I ran rigid-ion Morse in LAMMPS 22 Jul 2025 to find the share of Zr replaced by Sn at which Ba2SrZr3O9 (P-3m1) reaches a lattice parameter c of 7.129 Å. The tolerance was 0.009 Å. At the moment the only settings I can compute are 0, 33.3, 66.7 and 100 %.

I started at 100 %. That gives 7.109 Å. Since the first run already used a setting at the end of the range, there was nowhere to go but back. Its value had been too low. I moved to 66.7 %. That run gives 7.153 Å. I ran out of settings to try. The target of 7.129 Å is bracketed by 66.7 % and 100 %, which sit next to each other. Neither result is close enough. The best available is 100 %, at 7.109 Å. Drawing a straight line between the two results, the target would fall at about 85 %.